## Selecting one of the crystals that contain sulfur by its band gap

Our task is to find, among 13 crystals that contain sulfur, a crystal whose band gap equals 2.12 eV within 0.10 eV. Calculations with HSE03 in VASP 6.6.1 are carried out for one candidate at a time. The geometries were not optimized anew: they had been relaxed beforehand with LDA.

We have at our disposal the mean atomic mass of each candidate, listed in the table below.

```
candidate           mean atomic mass (u)
MgS (wurtzite)                        28
HgPbTeS (R3m)                        142
GeSeS (P1)                            61
ZrPbS3 (Pnma)                         79
HfPbS3 (Pnma)                         96
GeSeS (Pc)                            61
Lu2ScGaS6 (P-6m2)                     66
ScPS4 (I-4)                           34
BiPS4 (I-4)                           61
GeSeS (Cc)                            61
Cd6Hg2Te6SeS (R3m)                   122
HgS (wurtzite)                       116
ZnS (wurtzite)                        49
```

Among crystals that contain sulfur, a higher mean atomic mass has mostly gone together with a smaller band gap in earlier results. We use this tendency to choose among the candidates.

The first candidate is Lu2ScGaS6. Its band gap comes out as 1.44 eV. The result falls short of the target. We therefore turn to ZnS, whose mean atomic mass is lower at 49 u, and obtain 3.46 eV. As the result is too high, we proceed to GeSeS (P1), whose mean atomic mass of 61 u is higher. The calculation gives 2.17 eV. This crystal is therefore the one sought, and the search ends here.